We want the mean nearest-neighbour distance of TiSi2 (Cmcm) at 2.679 Å, within 0.010 Å, and need the share of Si replaced by Al that gets us there. Method: MACE-MPA-0, program: MACE. The available settings are limited to 0, 37.5, 50, 75 and 100 %, and the answer must be sought among these.

Run 1 at 100 % gives 2.715 Å. Since the first run already used an extreme setting and its value was too high, the search can only move one way. 50 % is next and gives 2.591 Å. From a straight line through the two latest results, the target should be near 85 %. At 75 %, the closest option, the result is 2.676 Å. That matches 2.679 Å within the tolerance. Search finished.